## The mean nearest-neighbour distance of BeTe (zinc blende) as a function of biaxial strain in the (001) plane

The aim is to determine at which biaxial strain in the (001) plane the mean nearest-neighbour distance of BeTe (zinc blende) reaches 2.4883 Å, within 0.0020 Å. This is addressed with calculations at the LAK level in VASP 6.6.1. Calculations are available only at -1.6, -0.8, 0, +0.8 and +1.6 %.

Starting at 0 %, the calculation gives 2.4764 Å. The value obtained so far is too low. Since stretching a crystal usually moves its atoms apart, the next setting is +0.8 %, which gives 2.4851 Å. The direction of the last step was correct, but its size was not sufficient. A run further on, at +1.6 %, yields 2.4938 Å. Although 2.4883 Å lies between the results for +0.8 % and +1.6 %, which are adjacent among the available settings, both results lie outside the tolerance. The best available setting is therefore +0.8 %, with 2.4851 Å. Linear interpolation between the two gives approximately +1.09 % as the point where the target would be met.